**A screen of crystals of two elements for a chosen volume per atom**

We sought, among 13 crystals of two elements, one with a volume per atom of 14.055 Å³, within 0.600 Å³. The volume per atom was calculated for one candidate at a time, using r2SCAN in GPAW 26.7.0. The table below lists the known mean atomic mass of each candidate.

| candidate | structure | mean atomic mass (u) |
|---|---|---|
| ZnS | P4_2/mnm | 49 |
| GeAs | rock salt | 74 |
| IrRu3 | P-3m1 | 124 |
| PtBi2 | Pa-3 | 204 |
| Al3In | Cu3Au type | 49 |
| Al3Rh | Cu3Au type | 46 |
| PbSe | rock salt | 143 |
| YZn | CsCl type | 77 |
| CoTe2 | Pa-3 | 105 |
| ZnO | zinc blende | 41 |
| NaPb | CsCl type | 115 |
| HfAl2 | cubic Laves | 77 |
| GaN | zinc blende | 42 |

Among crystals of two elements, a higher mean atomic mass has mostly gone with a larger volume per atom in earlier results. The search was guided by this relation.

With YZn as the first candidate, the volume per atom is 22.572 Å³.

With the value above the target, we turned to ZnO, whose mean atomic mass is lower at 41 u, giving 11.756 Å³.

The result falls short of the target. Moving to a higher mean atomic mass, we calculated ZnS (49 u) and obtained 20.401 Å³.

Next, GaN was chosen for its lower mean atomic mass of 42 u, since the previous value was too high. It yields 11.696 Å³.

Next, Al3Rh was chosen for its higher mean atomic mass of 46 u, since the previous value was too low. It yields 14.303 Å³.

No other candidates were needed, because this crystal meets the target of 14.055 Å³ within the tolerance.